Task: find the pressure at which the lattice parameter c of W3MoO12 (Cm) reached 3.822 Å, within 0.004 Å. Calculations were run with r2SCAN in VASP 6.6.1. The runs were limited to 0, 2.5, 5 and 10 GPa. No other settings were possible.

The series began at 0 GPa, with a result of 3.903 Å. Result too high. Because pressure usually shortens the lattice parameters, the search moved to 5 GPa, which returned 3.853 Å.

The last two results, joined by a straight line, put the target near 8.1 GPa. The next run was at 10 GPa, the closest available, and gave 3.822 Å. This result was close enough to the target of 3.822 Å, within the tolerance, and the search was finished.